The aim is to find the pressure at which Cd2SeS (P4/mmm) has a mean nearest-neighbour distance of 2.782 Å, to within 0.004 Å. Calculations were performed with PBE+D3 using VASP. Results exist for the settings 0, 2, 4, 6 and 8 GPa only. Intermediate settings were not computed.

The run at 4 GPa, the first of the series, gives 2.742 Å.

As pressure usually brings the atoms closer together, and the value obtained so far was too low, the search continued with 2 GPa. The result was 2.763 Å.

A straight line through the last two runs reaches the target at about 0.2 GPa. The nearest available setting is 0 GPa, which gives 2.785 Å.

The search is complete. The setting 0 GPa gives 2.785 Å, within the tolerance.

All of the runs described in this section appear in the table below, ordered as they were performed.

| pressure (GPa) | mean nearest-neighbour distance (Å) |
|---|---|
| 4 | 2.742 |
| 2 | 2.763 |
| 0 | 2.785 |